Using Quantum ESPRESSO with PBE, 9 films that contain tin are screened one at a time for a surface energy of 0.434 J/m², within 0.030 J/m².

Known values of the mean nearest-neighbour distance, from earlier calculations, are as follows.

| candidate | crystal structure | film | mean nearest-neighbour distance (Å) |
|---|---|---|---|
| PtSn4(001) | Ccce | 6.5 Å | 2.681 |
| SnS(110) | Pnma | 5.7 Å | 2.518 |
| LiSn(110) | P2/m | 10.8 Å | 2.972 |
| MnNi2Sn(110) | Heusler | 8.6 Å | 2.542 |
| CuAgAu2Sn2(100) | Immm | 6.0 Å | 2.729 |
| Mg2SiSnN4(100) | I-4 | 11.8 Å | 1.878 |
| NiCuAgSn(110) | F-43m | 6.6 Å | 2.650 |
| In2AgSn(110) | P4/mmm | 9.4 Å | 3.027 |
| SnPb4Se5(100) | I4/mmm | 6.6 Å | 2.872 |

For films that contain tin, earlier results link a larger mean nearest-neighbour distance to a lower surface energy in most cases. The choice of candidates follows that trend.

The first candidate is MnNi2Sn(110), and its surface energy comes out as 1.210 J/m². Too high. Moving to a larger mean nearest-neighbour distance, the next candidate is SnPb4Se5(100) (2.872 Å), which gives 0.463 J/m². The crystal meets the requirement, so no further candidates are checked. Total: two runs.